### Searching among crystals of space group Cmce for a given formation energy

The goal is a crystal with a formation energy of -0.96 eV/atom, within 0.02 eV/atom, from among 14 crystals of space group Cmce. Each candidate is computed separately using PBE+U in VASP 6.6.1. Known values of mean atomic mass for the candidates are listed below.

| candidate | mean atomic mass (u) |
|---|---|
| RbSrCrO3 | 45.51 |
| Gd5Ge2Sb2 | 130.56 |
| RbBaCoO3 | 54.95 |
| RbKCrO3 | 37.43 |
| Sr4Ni2O7 | 44.60 |
| RbBaFeO3 | 54.44 |
| Ca4Co2O7 | 30.01 |
| Ca2V2CoO8 | 28.38 |
| CsRbVO3 | 52.89 |
| Ca4Ni2O7 | 29.98 |
| Sr4Cr2O7 | 43.57 |
| KBaCoO3 | 47.23 |
| CsBaCoO3 | 62.86 |
| CsBaMnO3 | 62.20 |

For crystals of space group Cmce, earlier results indicate that the formation energy is mostly higher where the mean atomic mass is higher. This serves as a guide.

1. The first candidate is Ca4Ni2O7. Its formation energy comes out as -2.40 eV/atom.
2. This is too low, so a crystal with a higher mean atomic mass is next: Gd5Ge2Sb2, with 130.56 u. It gives -0.95 eV/atom.

The target is reached with Gd5Ge2Sb2, at -0.95 eV/atom, after two runs.